Finding the biaxial strain in the (001) plane that gives MgZnO2 (Cm) the wanted in-plane stress

Goal: find the biaxial strain in the (001) plane at which the in-plane stress of MgZnO2 (Cm) is -2.46 GPa, give or take 0.30 GPa. The calculations are done with PET-OMAD-S+D3(BJ) in UPET. The available settings are -1.5, -0.75, +0.75 and +1.5 %, and no others can be run.

The first run, at +0.75 %, gives 1.26 GPa.

Running -1.5 % next gives -2.58 GPa. The choice of side comes from the fact that more stretching needs more tensile stress, and the value before it was too high. That lands within the tolerance, so we are done after two runs.